## Worked problem: a target volume per atom among crystals of four elements

From 10 crystals of four elements, find one with a volume per atom of 15.978 Å³, to within 0.500 Å³. Candidates are calculated singly with PBE in VASP. Each candidate's mean atomic mass is listed here:

<table>
<tr><th>candidate</th><th>mean atomic mass (u)</th></tr>
<tr><td>Ti2TaPd3Ge3 (Amm2)</td><td>90.43</td></tr>
<tr><td>Mg2Co3HgO6 (P3m1)</td><td>43.50</td></tr>
<tr><td>Ca3NiCu2Sn3 (Imm2)</td><td>73.57</td></tr>
<tr><td>Ba2VMoO6 (P4/mmm)</td><td>51.75</td></tr>
<tr><td>CaAl4PbS8 (P422)</td><td>43.69</td></tr>
<tr><td>TaPb2SbO6 (Fm-3m)</td><td>81.31</td></tr>
<tr><td>ZrHf2TiO8 (Amm2)</td><td>52.01</td></tr>
<tr><td>Ti2BiSbO6 (Cm)</td><td>52.25</td></tr>
<tr><td>ZnCd3TeSe3 (R3m)</td><td>95.89</td></tr>
<tr><td>MgV4Mn3O12 (Im-3)</td><td>29.24</td></tr>
</table>

Earlier results for crystals of four elements show that those with a higher mean atomic mass mostly have a larger volume per atom. This guides the choice of the next candidate.

The search begins with TaPb2SbO6, which gives 15.286 Å³. Since the value is too low, the search moves to a higher mean atomic mass. The choice is Ti2TaPd3Ge3 (90.43 u), which gives 15.933 Å³. Since this result meets the target within the tolerance, this crystal is the answer.